The search covers 14 crystals that contain tin and seeks a formation energy of −2.3196 eV/atom, within 0.1000 eV/atom. Each step is one PBE calculation in Quantum ESPRESSO 7.5.

Earlier calculations give the volume per atom of each candidate:

| candidate | volume per atom (Å³) |
|---|---|
| Y2MgAg2Sn (P3m1) | 24.23 |
| Ca2TiSnO6 (R3m) | 12.75 |
| CdSnP2 (R3m) | 26.51 |
| CsKSnH6O6 (R3) | 12.29 |
| MgSnP2 (P3m1) | 25.67 |
| TiSnS4 (Imma) | 22.48 |
| TiSnO4 (I4_1md) | 11.65 |
| ZnIn6SnN8 (P3m1) | 15.45 |
| AuSn2BiO6 (Pmm2) | 14.41 |
| SnPb2TeS2 (I4mm) | 30.71 |
| Ge2SnO6 (C222) | 18.79 |
| Ba2TiSnO6 (Fm-3m) | 13.79 |
| SnPb2S3 (P2_1/m) | 26.46 |
| CaZr2SnO6 (Pmm2) | 15.29 |

Guide: among crystals that contain tin, earlier results link a larger volume per atom with a higher formation energy in most cases.

ZnIn6SnN8 is calculated first and gives 0.1021 eV/atom. The value exceeds the target, so the choice moves to a smaller volume per atom. TiSnO4 (11.65 Å³) gives −2.2778 eV/atom. The search is over: this is the crystal sought. Total: two runs.